The biaxial strain in the (001) plane is sought at which MgCuSb (half-Heusler) has a mean nearest-neighbour distance of 2.678 Å, within 0.002 Å, using calculations with r2SCAN in VASP. No settings other than -1.5, 0, +1.5 and +3 % were accessible to the calculations.

A first calculation at +1.5 % gives 2.694 Å. The value so far is too high. Since stretching a crystal usually moves its atoms apart, the next setting is −1.5 %, which gives 2.665 Å.

A straight line through the last two runs reaches the target at about −0.2 %. The nearest available setting, 0 %, gives 2.679 Å. This lies within the tolerance, and the search ends after three runs.